The task was to find a crystal with a formation energy of −0.057 eV/atom, within 0.010 eV/atom, among 8 crystals of space group P4mm that contain tin. Calculations used PET-OMat-S in UPET 0.3.1, one crystal after another.

We started from earlier results. The table gives the mean nearest-neighbour distance for each candidate.

```
candidate     mean nearest-neighbour distance (Å)
Mn3Ru3Sn2                                    2.67
Cs2Sn2Br3Cl3                                 3.07
In4Ni3Sn                                     2.79
CoCu2Sn                                      2.55
Mn3Cu3Sn2                                    2.72
In4Cu3Sn                                     2.89
MnCr3GaSn                                    2.50
Na2Al2SiSn                                   2.83
```

For crystals of space group P4mm that contain tin, earlier data linked mean nearest-neighbour distance and formation energy. A larger mean nearest-neighbour distance mostly came with a lower formation energy. That guided which candidate we tried.

A first calculation on CoCu2Sn gave a formation energy of 0.141 eV/atom. This was too high. We picked Mn3Cu3Sn2, with a larger mean nearest-neighbour distance of 2.72 Å. The result was 0.073 eV/atom. We drew a straight line through the last two results. It reached the target at a mean nearest-neighbour distance of about 3.05 Å. The closest remaining candidate was Cs2Sn2Br3Cl3 (3.07 Å). It gave −1.490 eV/atom. A straight line through the last two results put the target at a mean nearest-neighbour distance of about 2.75 Å. Of the crystals left, In4Ni3Sn came nearest, with 2.79 Å. It gave −0.054 eV/atom. That result lay within the tolerance. This was the crystal looked for, found after four runs.